The question here is at which biaxial strain in the (001) plane the strain normal to the plane of TiSiO4 (Cmmm) reaches 0.62 %, within 0.10 %. I answered it with PBEsol calculations in GPAW. We were limited to runs at -2, -1, +1 and +2 %.

The first run, at +1 %, gives -0.56 %.

So far the result is too low. Since a crystal that is stretched in a plane usually gets thinner across it, the next setting should be -1 %. The run with -1 % gives 0.62 %.

The result matches 0.62 % within the tolerance. So the search stops after two runs.